For Ge7Sn (Cm), the aim is to find the biaxial strain in the (001) plane at which the mean nearest-neighbour distance comes to 2.498 Å, within 0.002 Å, using PBE calculations in CP2K. Within this work, runs are possible at -2, -1, 0 and +1 % and at no other settings.

Starting at -1 %, the calculation gives 2.510 Å.
It is known that stretching a crystal usually moves its atoms apart. With the present value too high, the next run therefore uses -2 %, which yields 2.497 Å.
Since this result is close enough to the target of 2.498 Å, the search ends.